The task is to find the strain along [010] under uniaxial stress at which AlIn2AsP2 (Cm) has a volume per atom of 24.204 Å³, give or take 0.020 Å³. We use PBEsol in VASP 6.6.1 and try one setting after another. Only -2, -1, 0, +1 and +2 % are available as settings for the runs, and any answer must be chosen from among them.

The first run is made at 0 % and gives a value of 24.422 Å³. Since the result so far is too high and since stretching a crystal usually gives it more volume, the sensible next step is -1 %. Running it gives 24.312 Å³.

A linear estimate from the last two runs points to roughly -2.0 %. The nearest setting we can use is -2 %, which gives 24.199 Å³. The result lies within the tolerance, which means the search is finished. Reaching 24.204 Å³ took three runs.